**Searching crystals of two elements for a wanted minimum direct gap**

Question: which of the 10 crystals of two elements reaches a minimum direct gap of 8.0 eV, within 0.2 eV? It is answered by calculating one candidate at a time with HSE06@PBE in GPAW 26.7.0. The crystal structures were relaxed beforehand with another method, r2SCAN+D3(BJ).

The mean atomic mass of each candidate is already known:

```
candidate  structure  mean atomic mass (u)
PbI2            P3m1                 153.7
BeI2            Ibam                  87.6
WS3           P4/ncc                  70.0
TeBr            C2/m                 103.8
BeBr2           Ibam                  56.3
BeCl2           Ibam                  26.6
SiCl3           C2/m                  33.6
HgI2          Cmc2_1                 151.5
AuCl3         P2_1/c                  75.8
InBr3           C2/m                  88.6
```

Earlier results for crystals of two elements show that those with a higher mean atomic mass mostly have a smaller minimum direct gap. This guides the choice of the next candidate. First comes BeBr2. Its minimum direct gap is 6.6 eV. That is too low, so a crystal with a lower mean atomic mass comes next: BeCl2, with a mean atomic mass of 26.6 u. It gives 8.0 eV. Since this result meets the target within the tolerance, this crystal is the answer.